The minimum direct gap of crystals of space group P3m1 and the choice of a candidate

Here the task is to find, among 14 crystals of space group P3m1, a crystal with a minimum direct gap of 0.673 eV, within 0.080 eV. The minimum direct gap is calculated in GPAW with TASK, candidate by candidate. Relaxation of the crystal structures had been done with PBEsol before the present calculations. The following table gives the known mean atomic mass of every candidate.

```
candidate,mean atomic mass (u)
Pb2SeS,131.4
BaAlGeH,59.5
Cd3HgS4,83.3
Mg2Cd2TeSe3,79.7
GaAlAs2,61.6
AlGa5P6,46.8
HfSiC2,57.6
Hg2SeS,128.1
Cd3HgTe4,131.0
Be2CdHgS4,57.4
ZnHgSe2,106.0
AlGa5As6,68.8
Zn2Cd2SeS3,66.3
GePb2Se3,120.7
```

Since earlier results for crystals of space group P3m1 mostly pair a higher mean atomic mass with a smaller minimum direct gap, the candidates are chosen accordingly.

The first candidate is AlGa5P6, whose minimum direct gap comes out as 2.442 eV. This is too high, so a crystal with a higher mean atomic mass comes next: Hg2SeS, with a mean atomic mass of 128.1 u. It gives 0.174 eV. By a linear estimate, a mean atomic mass of about 110.2 u should meet the target. Among the remaining crystals, ZnHgSe2 lies nearest with 106.0 u. Its result is 1.011 eV. The last two results, joined by a straight line, point to a mean atomic mass of about 114.9 u. The next candidate is GePb2Se3, whose mean atomic mass of 120.7 u comes closest, and it gives 0.643 eV. This crystal is therefore the one sought, and the search ends.